Search among crystals that contain tantalum for a target density of states near the Fermi level

Among 13 crystals that contain tantalum, a crystal is sought whose density of states near the Fermi level is 1.537 states/eV per atom, within 0.060 states/eV per atom. Each candidate is calculated in turn with PBEsol, using VASP.

From earlier calculations, the candidates have the following values of mean nearest-neighbour distance.

```
candidate          mean nearest-neighbour distance (Å)
Ta2NbN3 (P-6m2)                                  2.214
TaVN2 (Pmm2)                                     2.124
Ta4VC5 (Immm)                                    2.175
HfTi2TaN4 (I-4m2)                                2.143
Ta2CuRu (I4/mmm)                                 2.746
Ta2Ag (Fmmm)                                     2.785
Zr2Ta3 (R-3m)                                    2.866
TaVIr2 (P4/mmm)                                  2.659
ScTaC2 (Pmmn)                                    2.209
Ta2Mo2CN (I-4m2)                                 2.094
Ta3Al4Ni2 (C222)                                 2.544
Ta2Nb3P5 (Immm)                                  2.457
TiTa (R-3m)                                      2.907
```

The choice is guided by earlier results for crystals that contain tantalum: in these, a larger mean nearest-neighbour distance mostly accompanies a higher density of states near the Fermi level.

1. The first candidate is Ta3Al4Ni2, whose density of states near the Fermi level comes out as 0.806 states/eV per atom.
2. As the value is below the target, TiTa is tried next, having a larger mean nearest-neighbour distance (2.907 Å). It yields 1.496 states/eV per atom.

This crystal is the one sought, and the search ends here.